Here the target is a volume per atom of 11.415 Å³ for AlGa2N3 (P3m1), within 0.030 Å³, and the quantity we vary is the biaxial strain in the (0001) plane. Calculations are done with PBEsol in VASP 6.6.1. Keep in mind that calculations are available only at 0, +1, +2 and +3 %, so the answer has to be one of these settings.

Starting at +3 %, we find 11.601 Å³. So far the result is too high. Recall that stretching a crystal usually gives it more volume. Following that, we try +1 % next and obtain 11.244 Å³. A linear estimate from the last two points puts the target near +2.0 %. We take the closest setting, +2 %, and obtain 11.422 Å³. This meets the target of 11.415 Å³ within the tolerance, so no further runs are needed.